## Which of the crystals of three elements has the wanted formation energy?

Using GPAW with revPBE+D3(BJ), we calculate the formation energy of 12 crystals of three elements one at a time until one comes within 0.0800 eV/atom of -0.9304 eV/atom.

The mean nearest-neighbour distance of every candidate is already known from earlier calculations. The table below collects these values.

```
candidate	structure	mean nearest-neighbour distance (Å)
Ga4SeS3	P3m1	2.3836
MgCdTe2	I-42d	2.7640
Cs2ClF	R-3m	3.2272
MgCdSe2	I-42d	2.5639
MgAl2C2	P-3m1	2.0875
Al2SeS	P-6m2	2.3784
In4SeS3	P3m1	2.5581
Ga2PN	P3m1	2.0903
Cs2IF	R-3m	3.3383
InB3N4	P3m1	1.6067
Al3InN4	P3m1	1.9128
Ga2SeS	P-6m2	2.4121
```

For crystals of three elements, a larger mean nearest-neighbour distance has mostly gone along with a lower formation energy in earlier results. That trend guides which candidate to try.

Starting with In4SeS3, the calculation gives -0.5893 eV/atom. That is too high, so we turn to a crystal with a larger mean nearest-neighbour distance: MgCdSe2, whose mean nearest-neighbour distance is 2.5639 Å. It gives -0.8544 eV/atom. That makes it the crystal the search was after, and it ends after two runs.